The thickness of a film with (11-20) faces that gives AlAs (wurtzite) a chosen band gap

The band gap of AlAs (wurtzite) should come to 1.51 eV, within 0.02 eV. The thickness of a film with (11-20) faces that achieves this is sought with WC in SIESTA 5.4.2. The crystal structures were relaxed beforehand with PBEsol. Runs are possible only at 4, 8, 12 and 16 Å.

Run one: 12 Å, giving 1.58 eV. Above target. A second run at 16 Å is needed to see the direction, and it gives 1.52 eV. Here the search ends, since the result is within the tolerance.